Adjusting pressure to reach a target volume per atom in TaMo7 (C2/m)

The aim is to find the pressure at which the volume per atom of TaMo7 (C2/m) reaches 15.090 Å³, within 0.040 Å³, using r2SCAN calculations in VASP. The available settings are 0, 4, 8 and 16 GPa, and runs at settings in between are not possible.

Starting at 8 GPa, the calculation gives 15.502 Å³. So far the result is too high. It is known that pressure lowers the volume per atom. Following this, the search moves to 16 GPa and obtains 15.111 Å³. The search is complete after two runs, since the value meets the tolerance.